### The biaxial strain in the (001) plane at which AlGa2In3P6 (Cm) reaches a target band gap

Which biaxial strain in the (001) plane yields a band gap of 1.02 eV (within 0.01 eV) for AlGa2In3P6 (Cm)? We answer with LDA calculations in Quantum ESPRESSO. The set of possible settings consists of 0, +0.75, +1.5 and +2.25 % and nothing in between.

We begin with +0.75 %. The result is 0.98 eV. Since the value is too low and the direction unknown, we add a run at +2.25 %. It returns 0.79 eV. That moves away from the target, so the next run is at 0 %, in the opposite direction, and yields 1.02 eV. This matches the target 1.02 eV within the tolerance, so no further run is needed. The search uses three runs.

Here are all the runs from the steps above, listed in the order in which they run.

| strain (%) | band gap (eV) |
|---|---|
| 0.75 | 0.98 |
| 2.25 | 0.79 |
| 0 | 1.02 |